**Finding a match for a given effective electron mass in crystals that contain aluminium**

Search among 12 crystals that contain aluminium for an effective electron mass of 0.115 mₑ, tolerance 0.010 mₑ. Method: PBEsol+D3 in GPAW, one candidate per run. The input structures had already been relaxed using PBEsol.

Band gap for each candidate, known from earlier calculations:

```
candidate             band gap (eV)
Al2GaN3 (P3m1)                2.984
Al3GaBi2SbP (Cm)              0.325
Al2InAsP2 (P3m1)              1.261
Ga3AlN4 (Pm)                  2.482
Al4Bi2SbP (I-42m)             0.540
Al2SbAs (R3m)                 0.427
AlAgSeS (I2_12_12_1)          1.462
Al7GaN8 (Cm)                  3.795
Al2GaInN4 (P3m1)              1.232
AlGa5As3P3 (Cm)               1.088
AlGaInAs3 (Imm2)              0.476
Al7InN8 (Cm)                  2.597
```

For crystals that contain aluminium, earlier results show a trend: those with a larger band gap mostly have a larger effective electron mass. The search uses this. First candidate: Ga3AlN4. Its effective electron mass is 0.210 mₑ. Too high. Next is a crystal with a smaller band gap: AlAgSeS, at 1.462 eV. It gives 0.168 mₑ. Above target. Next candidate: AlGa5As3P3, whose band gap is smaller at 1.088 eV. Result: 0.110 mₑ. This is the crystal in question, and the search is done.